### Screening crystals that contain oxygen for a crystal with a given effective hole mass

Using SCAN+rVV10 in VASP 6.6.1, we compute the effective hole mass of 10 crystals that contain oxygen one by one until a candidate reaches 1.0 mₑ within 0.1 mₑ.

The table below gives the minimum direct gap of every candidate from earlier calculations.

\begin{tabular}{lrr}
\hline
candidate & structure & minimum direct gap (eV) \\
\hline
ScTaSn2O6 & Fm-3m & 2.18 \\
LaTaSn2O6 & Fm-3m & 1.50 \\
Al2CO & R-3m & 1.20 \\
PdO2 & CdI2 type & 1.76 \\
Mg2TiGeO6 & C2/m & 2.84 \\
ZnO & wurtzite & 1.14 \\
TeO2 & P4\_12\_12 & 3.35 \\
GaBiSeO6 & P312 & 1.92 \\
Al2CO & I-42d & 2.70 \\
Ba4SrO5 & I4/m & 2.43 \\
\hline
\end{tabular}

For crystals that contain oxygen, a larger minimum direct gap mostly goes with a larger effective hole mass in earlier results. We use this trend to choose the next candidate.

GaBiSeO6 comes first, with a calculated effective hole mass of 0.6 mₑ. A larger minimum direct gap should raise the result, so we calculate ScTaSn2O6, with 2.18 eV, and find 0.4 mₑ. The result for ScTaSn2O6 moves away from the target, against the rule of thumb, so the minimum direct gap is not all that counts. We continue the search. To bring the value up, we move to Al2CO (I-42d), which has a larger minimum direct gap (2.70 eV). Its result is 1.3 mₑ. From a straight line through the two most recent results, the target corresponds to a minimum direct gap of about 2.53 eV. The closest remaining crystal is Ba4SrO5 (2.43 eV), with a result of 1.0 mₑ. This crystal fulfils the criterion, which concludes the search.